Aim: find the biaxial strain in the (0001) plane at which Mo4Te7Se (P3m1) has a density of 7.599 g/cm³, within 0.008 g/cm³. Calculations with rev-vdW-DF2 in VASP 6.6.1. The calculations can be done at 0, +0.5, +1 and +1.5 % and at no other settings.

Initial setting +0.5 %. Result: 7.540 g/cm³. The value is too low. Stretching a crystal usually lowers its density, so the search moves to 0 %, which gives 7.596 g/cm³. That meets the target 7.599 g/cm³ within tolerance. Search stopped after two runs.